The task is to find the biaxial strain in the (010) plane at which AlGa3O6 (Cm) has a band gap of 2.43 eV, within 0.03 eV. I use PBE in GPAW for the calculations. The crystal structures come from an earlier relaxation with PBEsol. I can only run the calculations at -1, 0, +1 and +2 %, so the answer must be picked from these settings.

At 0 %, the first result is 2.62 eV. I am above the target and do not yet know in which direction to go. At +1 % I get 2.48 eV. The last step went the right way but not far enough, so I go further, to +2 %. This gives 2.35 eV. Neither +1 % nor +2 % gives a result within the tolerance, although they are neighbours and 2.43 eV lies between their results. There is no setting in between to try. The closest is +1 %, at 2.48 eV, and a straight line between the two results suggests about +1.4 %.